For Rh3Si2 (P-3m1), the work function should be 4.85 eV, within 0.01 eV. Which thickness of a film with (0001) faces gives this? optB88-vdW calculations in VASP are used to find out. All structures had been relaxed with PBEsol first. That is a different method from the one used here. The available settings are 5, 10.1, 15.1 and 20.2 Å, and no others.

At 20.2 Å, the first run gives 4.99 eV.

The first value was too high, and it came from an end setting. Only one direction is open. The next run uses 15.1 Å and gives 4.96 eV.

This moved toward the target, but not far enough. The next run is at 5 Å. It gives 4.77 eV.

One result at 5 Å and one at 15.1 Å lie on either side of the target. So we run at 10.1 Å. The result is 4.85 eV.

That is close enough. The search took four runs.

Here are all the runs, in the order in which they were made.

| thickness (Å) | work function (eV) |
|---|---|
| 20.2 | 4.99 |
| 15.1 | 4.96 |
| 5 | 4.77 |
| 10.1 | 4.85 |